Target volume per atom of HfN (rock salt): scan over biaxial strain in the (001) plane

This search looked for the biaxial strain in the (001) plane at which HfN (rock salt) had a volume per atom of 11.99 Å³, within 0.03 Å³. All runs used PBEsol in the unnamed plane-wave code. Calculations were possible only at 0, +1, +2 and +3 %, so the search was restricted to these settings.

The search began with a run at 0 % and a result of 11.40 Å³. The result was too low, and it is known that stretching a crystal usually gives it more volume. The search therefore moved to +2 %, which gave 11.78 Å³. A linear estimate from the last two runs put the target at about +3.1 %, so we ran at +3 %, the closest setting available. It gave 11.97 Å³. This was close enough to the target, and we stopped the search at that point.